Question: which of 9 films with (10-10) faces has a surface energy of 2.837 J/m², within 0.100 J/m²? The surface energy is calculated for one candidate at a time with PBEsol in VASP. The table below lists the mean nearest-neighbour distance of each candidate, taken from earlier calculations.

```
candidate      crystal structure    film  mean nearest-neighbour distance (Å)
Ti3CN2(10-10)              P-3m1   7.8 Å                                 1.97
CoSn(10-10)               P6/mmm  10.5 Å                                 2.54
Tc(10-10)                    hcp   9.4 Å                                 2.64
CoAg(10-10)            NiAs type   6.9 Å                                 2.47
RhB(10-10)             NiAs type   5.8 Å                                 2.05
CdTe(10-10)             wurtzite  15.9 Å                                 2.78
Pb5Sb(10-10)                 R32   3.4 Å                                 3.20
MgS(10-10)              wurtzite  13.9 Å                                 2.40
MgTe(10-10)               P6_3mc  11.8 Å                                 2.73
```

As earlier results for films with (10-10) faces show, a larger mean nearest-neighbour distance usually means a lower surface energy. Candidates are chosen with this in mind.

Starting with Ti3CN2(10-10) gives a surface energy of 3.354 J/m².

Too high. Moving to a larger mean nearest-neighbour distance, the next candidate is MgS(10-10) (2.40 Å), which gives 0.596 J/m².

From the last two results, a linear estimate calls for a mean nearest-neighbour distance of roughly 2.05 Å. Next is RhB(10-10), with 2.05 Å, returning 2.757 J/m².

That matches the target of 2.837 J/m², and the search ends after three runs.